The aim is to find the share of Te replaced by Se at which AgTe3 (Im-3m) has a mean nearest-neighbour distance of 2.9082 Å, to within 0.0200 Å. Calculations were carried out with MACE-MPA-0 in MACE 0.3.16. The setting may take the values 0, 33.3, 66.7 and 100 % and no others.

At 33.3 %, the initial calculation yields 2.9441 Å. As the value exceeds the target and the direction is not yet known, the next run is placed at 66.7 %. It gives 2.8491 Å. The results for 33.3 % and 66.7 %, which are neighbours among the available settings, lie on opposite sides of 2.9082 Å, and neither is within the tolerance. The closest result is that of 33.3 %, namely 2.9441 Å. Drawing a straight line between the two results, the target is met at about 46 %.